Finding the biaxial strain in the (001) plane at which NiGe (Pnma) attains a chosen mean nearest-neighbour distance

Using PET-OMAD-S in UPET 0.3.1, I searched for the biaxial strain in the (001) plane at which the calculated mean nearest-neighbour distance of NiGe (Pnma) equals 2.3368 Å to within 0.0007 Å. Calculations can be carried out only at the following settings: -0.8, 0, +0.8 and +1.6 %.

I began at -0.8 % and obtained 2.3237 Å. The value obtained so far was too low. Since stretching a crystal usually moves its atoms apart, I chose 0 % as the next setting, which gave 2.3269 Å. Since the change was in the right direction but too small, I pushed further, to +0.8 %, and found 2.3319 Å. From a linear estimate through the last two points, the target should lie at roughly +1.58 %. I chose +1.6 % as the nearest available setting, which gave 2.3371 Å. This lies within the tolerance around the target of 2.3368 Å, so I ended the search after four runs.

For reference, I give every run in the following table, in the order in which it was performed.

| strain (%) | mean nearest-neighbour distance (Å) |
|---|---|
| -0.8 | 2.3237 |
| 0 | 2.3269 |
| 0.8 | 2.3319 |
| 1.6 | 2.3371 |